# Searching crystals of space group P4/nmm that contain silicon for a target elastic constant C33

This search asks which of 11 crystals of space group P4/nmm that contain silicon reaches an elastic constant C33 of 281.62 GPa, within 8.00 GPa. The elastic constant C33 is computed for a single candidate at each step, with PET-OMat-S in UPET. For each candidate, the formation energy is known from earlier calculations and appears below.

| candidate | formation energy (eV/atom) |
|---|---|
| NbSiAs | −0.59 |
| TiVSi | −0.40 |
| HfCoNiSi2 | −0.75 |
| ZrTiSi | −0.77 |
| LiZrSiP | −0.87 |
| GdNiSi | −0.76 |
| HfSiS | −1.15 |
| HfTiSi | −0.72 |
| MoSiGe | −0.30 |
| NbSiP | −0.68 |
| ScTiSi | −0.69 |

Among crystals of space group P4/nmm that contain silicon, a higher formation energy has mostly gone with a higher elastic constant C33 in earlier results, which helps us decide what to try. The search begins with ZrTiSi, which gives 248.05 GPa. The value falls short, so we look for a higher formation energy. NbSiP has −0.68 eV/atom and gives 374.34 GPa. The last two results, joined by a straight line, call for a formation energy of about −0.75 eV/atom. We take HfCoNiSi2, the nearest remaining match at −0.75 eV/atom, and get 278.94 GPa. That lies close enough to 281.62 GPa, so this is the crystal the search was meant to find.